Dependence of the band gap of Al5Ga2InSb2As6 (Pm) on strain along [010] under uniaxial stress

Calculations with PBEsol in VASP 6.6.1 locate the strain along [010] under uniaxial stress that brings the band gap of Al5Ga2InSb2As6 (Pm) to 0.575 eV, within 0.006 eV. Values exist only at -2, -1, 0, +1 and +2 %, with no intermediate settings.

Initially, at -1 %, the value is 0.522 eV. To learn which way raises the value, which is too low, a second run at 0 % follows, with 0.556 eV. A linear estimate places the target at about +0.6 %. The run at the nearest setting, +1 %, yields 0.579 eV. The target of 0.575 eV is thus met within the tolerance.